The search seeks, among 9 crystals that contain calcium, one with a static permittivity of 10.49 to within 0.20, calculating each candidate in turn with PBE+D3(BJ) in Quantum ESPRESSO. The table lists the minimum direct gap of each candidate as obtained in earlier calculations.

<table>
<tr><th>candidate</th><th>structure</th><th>minimum direct gap (eV)</th></tr>
<tr><td>Ca2BrCl3</td><td>P3m1</td><td>5.282</td></tr>
<tr><td>CaBr2</td><td>CdI2 type</td><td>4.657</td></tr>
<tr><td>Ca2H2BrCl</td><td>P4mm</td><td>3.983</td></tr>
<tr><td>CaBr2</td><td>rutile</td><td>4.436</td></tr>
<tr><td>CaI2</td><td>P6_3mc</td><td>4.135</td></tr>
<tr><td>CaF2</td><td>fluorite</td><td>7.530</td></tr>
<tr><td>CaH2O2</td><td>P-3m1</td><td>4.315</td></tr>
<tr><td>CaBr2</td><td>Pnnm</td><td>4.541</td></tr>
<tr><td>CaZnCl4</td><td>P2/m</td><td>3.808</td></tr>
</table>

Among crystals that contain calcium, a larger minimum direct gap has mostly gone with a lower static permittivity in earlier results. The choice of candidates follows this rule. The first candidate, CaBr2 (rutile), gives a static permittivity of 7.59. To raise the result, CaZnCl4, with a smaller minimum direct gap of 3.808 eV, is calculated next: 10.51. This meets the target of 10.49 within the tolerance, so the crystal is the one looked for.